The question addressed here is at which biaxial strain in the (0001) plane the minimum direct gap of Cd2HgF6 (P-3m1) comes to 4.63 eV, allowing a deviation of 0.02 eV. Calculations with GLLB-SC, run in GPAW, are used to answer it. The crystal structures used here had already been relaxed with r2SCAN before these calculations were run. The settings available for runs are -3, -1.5, 0, +1.5 and +3 %, and each run uses exactly one of them.

The first run, at 0 %, gives 4.48 eV.

Being too low, this first value calls for a second run to find the direction. At -3 % the result is 4.31 eV.

According to a linear estimate based on the last two runs, the target is reached at about +2.6 %. The nearest available setting is +3 %, where the result is 4.62 eV.

The result falls within the tolerance around the target 4.63 eV, which ended the search after three runs.